Which of 11 aluminium-doped crystals has a substitution energy of 2.494 eV, to within 0.100 eV, is determined by calculating one candidate after another with PET-OMat-S in UPET 0.3.1. The following table lists the change in volume per atom of the candidates as determined in earlier calculations.

```
candidate   crystal structure                      defect  change in volume (%)
Zn2CdS3                  P3m1  Al-doped, cell of 36 atoms                 0.341
MgZnO2                   P3m1  Al-doped, cell of 32 atoms                -0.171
Sc2GeTe4                I-4m2  Al-doped, cell of 35 atoms                -0.439
Mg4GaBi                  R-3m  Al-doped, cell of 24 atoms                -0.657
Mo3Si                   Pm-3n  Al-doped, cell of 32 atoms                 0.406
SiGe5                    P3m1  Al-doped, cell of 24 atoms                 0.935
LuGa5Co                P4/mmm  Al-doped, cell of 28 atoms                -0.138
Ga5As3P2                  R3m  Al-doped, cell of 30 atoms                -0.084
Zn2HgS3                P6_3mc  Al-doped, cell of 36 atoms                -1.488
Si6Ge5C                    Cm  Al-doped, cell of 36 atoms                 0.805
CoNi2RuSi8               P2/m  Al-doped, cell of 24 atoms                 3.602
```

The choice of the next candidate was guided by earlier results for aluminium-doped crystals, according to which the substitution energy mostly rises with the change in volume per atom. The first candidate is Al-doped Si6Ge5C, for which a substitution energy of 0.241 eV is obtained. This result is too low, so a crystal with a larger change in volume per atom is taken next: Al-doped CoNi2RuSi8, with a change in volume per atom of 3.602 %. It gives 2.466 eV. As this value lies within the tolerance of the target, the search among the crystals was concluded with this candidate.